For Ba2SrTi3O9 (P4mm), we search for the biaxial strain in the (100) plane that gives a minimum direct gap of 2.355 eV within 0.010 eV. The runs use PBEsol in Quantum ESPRESSO. Calculations are available only at -1.5, 0, +1.5 and +3 %.

Run one uses 0 % and gives 2.247 eV. Too low so far. With one run, the way is unclear. We test +1.5 %, which gives 2.318 eV. The change was in the right direction but too small. We go further, to +3 %, and obtain 2.360 eV. The tolerance is met, and the search ends here. An interpolation between the runs places exactly 2.355 eV at about +2.82 %.

The runs are summarized below in the order performed.

```
strain (%)  minimum direct gap (eV)
0                             2.247
1.5                           2.318
3                             2.360
```